We look for the crystal among 10 crystals of three elements whose effective hole mass is 0.519 mₑ, within 0.090 mₑ, and calculate the effective hole mass of one candidate at a time with revPBE+D3(BJ) in SIESTA. The following table reports the minimum direct gap of each candidate as known from earlier calculations.

| candidate | structure | minimum direct gap (eV) |
|---|---|---|
| Mg2ZnO3 | P-3m1 | 3.4 |
| ZnSiN2 | Pna2_1 | 4.0 |
| Al3AsP2 | P3m1 | 2.5 |
| ZnAu2O4 | I4_1/amd | 1.1 |
| GaInP2 | R3m | 0.9 |
| ZnSnN2 | Pna2_1 | 0.3 |
| ZnPb3O4 | P4mm | 1.7 |
| AlIn2N3 | Cmc2_1 | 1.1 |
| Ga3InSe4 | P3m1 | 0.6 |
| K2Na3F5 | R-3m | 6.3 |

The search draws on a trend among crystals of three elements: in earlier results, those with a larger minimum direct gap mostly show a larger effective hole mass.

1. We begin with Al3AsP2 and obtain 0.321 mₑ.
2. Too low, so we pick a crystal with a larger minimum direct gap. The choice is ZnSiN2, at 4.0 eV, which gives 1.211 mₑ.
3. The last two results, joined by a straight line, reach the target at a minimum direct gap of about 2.8 eV. Next comes Mg2ZnO3, the closest left at 3.4 eV, which gives 1.093 mₑ.

The search finds no crystal that meets the target. Its rule and the data collected so far limit the minimum direct gap of the wanted crystal to the range from 2.5 eV to 3.4 eV, but the list of untried candidates contains none in that range. Al3AsP2 gives the nearest value, 0.321 mₑ.